At which biaxial strain in the (001) plane does the strain normal to the plane of Ti3MoSi8 (C222) reach 0.9 %, within 0.1 %? We answer this with calculations using CHGNet 0.3.0 in the chgnet package. For this question, the runs are limited to -1, -0.5, +0.5 and +1 %. Other settings cannot be computed here.

At +0.5 %, the first calculation gives −0.5 %. The value so far is too low. Since a crystal that is stretched in a plane usually gets thinner across it, the next run uses −0.5 %, and it gives 0.5 %. A linear estimate based on the last two runs points to about −0.90 %. At −1 %, the nearest available setting, the result is 1.0 %. This falls within the tolerance, so the search is finished.